# Volume per atom across crystals that contain calcium

The question is which of 12 crystals that contain calcium has a volume per atom of 17.56 Å³, within 1.00 Å³. I calculated the volume per atom for one candidate at a time, with r2SCAN in VASP 6.6.1.

The candidates and their known mean atomic mass:

| candidate | mean atomic mass (u) |
|---|---|
| CaAl2Cu2 (I4/mmm) | 44.23 |
| CaCl2 (fluorite) | 36.99 |
| CaPb3S4 (Pm-3m) | 98.74 |
| CaB2 (P6/mmm) | 20.57 |
| CaF2 (R-3m) | 26.02 |
| CaSnF4 (P4/mmm) | 39.13 |
| Ca3Y (Fm-3m) | 52.29 |
| NaCaI3 (cubic perovskite) | 88.75 |
| Ca3MgF8 (Cmmm) | 24.71 |
| CaHI (P4/nmm) | 56.00 |
| Ca3Pb (Cu3Au type) | 81.86 |
| Ca2P (antifluorite) | 37.04 |

I went by a trend seen in earlier results for crystals that contain calcium. Those with a higher mean atomic mass mostly have a larger volume per atom.

The first candidate is CaHI. Its volume per atom comes out as 24.51 Å³.

That is too high. So the next candidate has a lower mean atomic mass: CaSnF4, at 39.13 u. It gives 14.90 Å³.

A straight line through the last two results puts the target at a mean atomic mass of about 43.80 u. CaAl2Cu2 comes nearest among those left, at 44.23 u. It gives 18.25 Å³.

This is the one. The search among the crystals stops here.